### Finding the isotropic strain at which MoTe2 (2H-MoS2 type) has the required energy above the undeformed crystal

r2SCAN+rVV10 calculations in the unnamed plane-wave code are used to find at which isotropic strain the energy above the undeformed crystal of MoTe2 (2H-MoS2 type) equals 22 meV/atom, within 3 meV/atom. The accessible settings are limited to -4.23, -2.54, -1.26 and −0.62 %, and no intermediate values can be run.

Starting at −4.23 %, the result is 70 meV/atom.

Because the energy rises as the crystal is deformed further, a value that is too high indicates which side to search next. The choice is −2.54 %, giving 23 meV/atom. That result lies within the tolerance, so the search stops here after two runs.